This entry records a search among 11 crystals that contain tellurium for a longitudinal speed of sound of 4.32 km/s, within 0.04 km/s. I run PBEsol+D3 in SIESTA 5.4.2 for one candidate at a time.

For reference, here is the mean nearest-neighbour distance of every candidate from earlier calculations.

```json
[
  {"candidate": "Zn2TeSe", "structure": "Pmn2_1", "mean nearest-neighbour distance (Å)": 2.48},
  {"candidate": "Mg3Te2S", "structure": "I-4m2", "mean nearest-neighbour distance (Å)": 2.62},
  {"candidate": "ZnCdTe2", "structure": "P3m1", "mean nearest-neighbour distance (Å)": 2.69},
  {"candidate": "Cd4TeSe3", "structure": "P-43m", "mean nearest-neighbour distance (Å)": 2.65},
  {"candidate": "Mg2TeSe", "structure": "Pmn2_1", "mean nearest-neighbour distance (Å)": 2.62},
  {"candidate": "Mg4TeS3", "structure": "P3m1", "mean nearest-neighbour distance (Å)": 2.48},
  {"candidate": "Zn4TeSe3", "structure": "P-43m", "mean nearest-neighbour distance (Å)": 2.47},
  {"candidate": "Cd4Te3S", "structure": "Pmm2", "mean nearest-neighbour distance (Å)": 2.65},
  {"candidate": "Cd2HgTe2Se", "structure": "I-4m2", "mean nearest-neighbour distance (Å)": 2.72},
  {"candidate": "Zn3Te2S", "structure": "I-4m2", "mean nearest-neighbour distance (Å)": 2.47},
  {"candidate": "Mg4TeSe3", "structure": "P-43m", "mean nearest-neighbour distance (Å)": 2.60}
]
```

For crystals that contain tellurium, earlier results suggest that the longitudinal speed of sound is mostly lower when the mean nearest-neighbour distance is larger. I pick the next candidate with this in mind.

1. The first candidate is Cd4Te3S, and its longitudinal speed of sound comes out as 3.37 km/s.
2. That is too low, so I take a crystal with a smaller mean nearest-neighbour distance: Mg4TeS3, with 2.48 Å. It gives 5.18 km/s.
3. The result is too high. Next is Mg3Te2S, whose mean nearest-neighbour distance is larger at 2.62 Å, and it gives 4.31 km/s.

I stopped here, since this crystal fits the target of 4.32 km/s.